**Screening of crystals of space group R3m for a set net spin moment per atom**

Which of 9 crystals of space group R3m has a net spin moment per atom of 0.82 μB, within 0.02 μB? The net spin moment per atom is calculated with PBEsol in SIESTA 5.4.2, one candidate at a time. The crystal structures had been relaxed with PBE before these calculations. Earlier calculations give the density of states near the Fermi level for each candidate, as listed below.

```
candidate,DOS within 0.2 eV of the Fermi level (states/eV per atom)
CoNi2Pd,1.35
GaInCuO4,0.33
ZrTi2Cr2N5,0.36
Mn2TeS,0.50
Mn2SbAsO6,0.15
Ti2Cr2MoN5,0.35
CoNi2Cu,1.09
HfTi2Cr2N5,0.37
CoNi2Pt,1.31
```

Among crystals of space group R3m, a higher density of states near the Fermi level has mostly gone with a larger net spin moment per atom in earlier results. The search uses this as a guide.

The first candidate is Mn2TeS, with a net spin moment per atom of 2.43 μB. Since the result is too high, Mn2SbAsO6 is chosen for its lower density of states near the Fermi level (0.15 states/eV per atom). It gives 0.80 μB. With the target of 0.82 μB met within the tolerance, this crystal is the one that was looked for.